Calculations with r2SCAN+rVV10 in VASP were used to establish the biaxial strain in the (11-20) plane at which AlInO3 (R3m) attained a minimum direct gap of 3.200 eV, with a tolerance of 0.009 eV. The grid of settings comprised -3, -2, -1 and 0 % only.

The search began at 0 %, where the value was 3.139 eV. Since the result from the extreme setting used first was too low, all remaining candidates lay on one side of it. The run with -2 % followed and yielded 3.263 eV. From the last two points, a linear estimate put the target at roughly -1.0 %. The closest setting, -1 %, was used next and gave 3.205 eV. With this result inside the tolerance, the search ended.